The aim was to find which of 15 crystals that contain gallium has a Debye temperature of 480 K, within 20 K. Candidates were calculated one after another using MACE-MPA-0 in MACE.

Previous calculations give the volume per atom of all candidates. They are summarised in the table that follows.

| candidate | volume per atom (Å³) |
|---|---|
| GaInBi2 (P3m1) | 35.9 |
| ScVGa2 (Pmmm) | 16.3 |
| Ga2PdPt5 (I4/mmm) | 15.3 |
| Al3GaIn2P6 (P31m) | 22.6 |
| YAl2GaO6 (R3) | 10.3 |
| AlGa2Sb3 (I-4m2) | 29.8 |
| Ga2CuO4 (spinel) | 10.7 |
| AlGaIn2Sb4 (P3m1) | 32.8 |
| CsGaCl3 (cubic perovskite) | 28.6 |
| GaFe2Si (P-6m2) | 14.0 |
| GaIn2N3 (Cm) | 14.5 |
| GaB2AsN4 (Pm) | 9.2 |
| AlGa5In2As8 (Cm) | 25.1 |
| AlGaSbAs (P3m1) | 26.5 |
| Sc2GaN3 (P-6m2) | 12.8 |

Earlier results for crystals that contain gallium show that those with a larger volume per atom mostly have a lower Debye temperature. This trend guides the choice of candidates.

The first candidate was GaB2AsN4, with a Debye temperature of 598 K. To lower the result, the next candidate needed a larger volume per atom. ScVGa2, with 16.3 Å³, gave 377 K. Drawing a straight line through the last two results gives a volume per atom of about 13.0 Å³ for the target. We chose Sc2GaN3, at 12.8 Å³, and obtained 566 K. A linear estimate from the last two results places the target near a volume per atom of 14.4 Å³. The closest remaining candidate is GaIn2N3 (14.5 Å³), which gave 419 K. From the last two results, a linear estimate puts the target at a volume per atom of roughly 13.8 Å³. Among those left, GaFe2Si is nearest with 14.0 Å³. It yielded 479 K. It is therefore the crystal that was looked for. The search required five runs.